The goal is a band gap of 4.75 eV, with a tolerance of 0.20 eV, among 11 crystals that contain hafnium. We work through them one by one with PBEsol calculations in VASP 6.6.1.

Earlier calculations give us the mean nearest-neighbour distance for each candidate. They are collected here:

| candidate | structure | mean nearest-neighbour distance (Å) |
|---|---|---|
| HfTi3Se8 | I-42m | 2.504 |
| ZrHfWN3 | P3m1 | 2.204 |
| Sr2HfTiO6 | I4/m | 2.098 |
| HfTaZnRe | F-43m | 2.780 |
| HfMoSiN | R3m | 2.266 |
| ThHfSi2O8 | I-4m2 | 1.742 |
| MgZrHfO5 | Amm2 | 2.016 |
| HfSiGeSnO8 | P2 | 1.787 |
| NaHf2BiO6 | I-42m | 2.152 |
| Hf2SiGeO8 | P3m1 | 1.759 |
| CeHfO4 | C2/c | 2.075 |

The choice is guided by earlier results for crystals that contain hafnium, in which a larger mean nearest-neighbour distance mostly came with a smaller band gap.

We start with HfSiGeSnO8, and its band gap comes out at 2.47 eV. The value is below the target, so we move to ThHfSi2O8, with its smaller mean nearest-neighbour distance of 1.742 Å. It gives 4.69 eV. This result falls within the tolerance, which makes this crystal the one being looked for.